The search covers 11 crystals of space group R-3m. The goal is a cohesive energy of 3.92 eV/atom, within 0.07 eV/atom. One by one, candidates get an r2SCAN calculation in VASP. Before these calculations, the structures had been relaxed with HSE06. The mean atomic mass of every candidate is already known. The table lists it.

| candidate | mean atomic mass (u) |
|---|---|
| CdCN2 | 38 |
| ZnCN2 | 26 |
| MgGeN2 | 31 |
| MgCN2 | 16 |
| HgCN2 | 60 |
| GaCuS2 | 49 |
| AlCuO2 | 31 |
| AlAgO2 | 42 |
| GaCuO2 | 41 |
| GaAgO2 | 52 |
| AlCuS2 | 39 |

The choice follows a trend seen in earlier results for crystals of space group R-3m. In these crystals, the cohesive energy mostly falls as the mean atomic mass rises. A higher mean atomic mass usually means a lower cohesive energy.

1. The search begins with AlCuO2. The calculation gives 5.57 eV/atom.
2. That is too high. So the next crystal should have a higher mean atomic mass. We pick GaAgO2, with 52 u. It gives 4.24 eV/atom.
3. A straight line through the last two results puts the target at a mean atomic mass of about 57 u. Of the crystals left, HgCN2 comes closest, at 60 u. It gives 3.91 eV/atom.

That is close enough to 3.92 eV/atom. The search among the crystals ends here.